For AlGaIn2Se6 (P-6m2), a mean nearest-neighbour distance of 2.598 Å is wanted, with a tolerance of 0.001 Å. The pressure is changed from run to run, and the mean nearest-neighbour distance is calculated each time with PW91 in VASP 6.6.1. Runs are restricted to a fixed set of settings, namely 0, 0.5, 1 and 1.5 GPa.

The search is started at 0 GPa, where 2.605 Å is obtained.

A value that is too high has been obtained. As pressure usually brings the atoms closer together, the next run is made at 1 GPa. This run yields 2.590 Å.

The next setting is found with a straight line through the last two runs, which meets the target at about 0.47 GPa. At 0.5 GPa, the nearest setting available, a value of 2.597 Å is obtained.

The target is therefore met within the tolerance, and the search ends here after three runs.